The task is to find which of 10 crystals that contain rubidium has a formation energy of −0.5559 eV/atom, within 0.0900 eV/atom. The formation energy is calculated for one candidate at a time with PBEsol in VASP 6.6.1.

For each candidate, the volume per atom is already available from earlier calculations. The values are as follows.

```
candidate           volume per atom (Å³)
RbLi2CuO2 (I4mm)                    13.6
CsRbInAgF6 (F-43m)                  18.0
RbBr2F (P4/mmm)                     29.3
RbNaO2 (Pmmn)                       17.3
Rb2K3Cl5 (C2/m)                     27.5
Rb2KVF6 (Fm-3m)                     17.3
RbLiF2 (C2/c)                       15.5
CsRbPdCl6 (F-43m)                   27.9
Rb2Pd3Te4 (Fddd)                    30.4
RbK3ZnP2 (R3m)                      34.4
```

For crystals that contain rubidium, earlier results suggest that the formation energy is mostly higher when the volume per atom is larger. The choice of candidates follows this trend.

We start with RbLiF2, which gives −2.8169 eV/atom. The target lies above this result, so the search continues with RbK3ZnP2, which has a larger volume per atom of 34.4 Å³. It yields −0.3687 eV/atom. Too high, so we choose a smaller volume per atom. The next candidate is Rb2Pd3Te4 (30.4 Å³), which gives −0.6140 eV/atom. This is the crystal the search was looking for.